At which thickness of a film with (100) faces does the density of states near the Fermi level of MoP2 (C2/m) come to 0.56 states/eV per atom, within 0.01 states/eV per atom? Calculations with PBE in SIESTA 5.4.2 are used to answer this. Relaxation of the crystal structures had been done beforehand with PBEsol. The available settings were limited to 3.7, 7.4, 11.1 and 14.7 Å.

The first run, at 14.7 Å, gives 0.33 states/eV per atom. With the first setting already at the limit of the range and its result too low, every remaining candidate lies on one side. Next in line is 7.4 Å, with a result of 0.43 states/eV per atom.

Moving in the right direction but falling short, the search continues at 3.7 Å, which gives 0.56 states/eV per atom. Here the target of 0.56 states/eV per atom is met within the tolerance, after three runs in total.